**The biaxial strain in the (001) plane at which Nb6AuPt (Pm-3) attains a prescribed mean nearest-neighbour distance**

The aim is to determine the biaxial strain in the (001) plane at which the mean nearest-neighbour distance of Nb6AuPt (Pm-3) reaches 2.640 Å to within 0.002 Å. The question is addressed through calculations with MACE-MPA-0 in MACE 0.3.16. Runs were possible at -2.4, -1.6, -0.8 and 0 % only, and the discussion below is confined to these settings.

As a starting point, the calculation at 0 % gives 2.662 Å. At -1.6 %, the calculation gives 2.641 Å. This setting was selected because the preceding value was too high and because stretching a crystal usually moves its atoms apart. This is sufficiently close to the target value of 2.640 Å, and the search ends here.